At which biaxial strain in the (11-20) plane does InGaZnO4 (R3m) reach a minimum direct gap of 3.05 eV, to within 0.01 eV? This is settled by HSE06 calculations run in VASP 6.6.1. For the structures, a prior r2SCAN relaxation was used. Available settings for the runs: -3, -2, -1 and 0 %, and no others.

At -2 %, the first calculation returns 3.03 eV. The value lies below the target. Since one run cannot tell which direction helps, a second is made at 0 %, with 2.96 eV.

From the last two runs, a linear estimate gives roughly -2.6 %. The closest setting that can be run is -3 %, and it yields 3.06 eV. That is within tolerance, so the search stops here.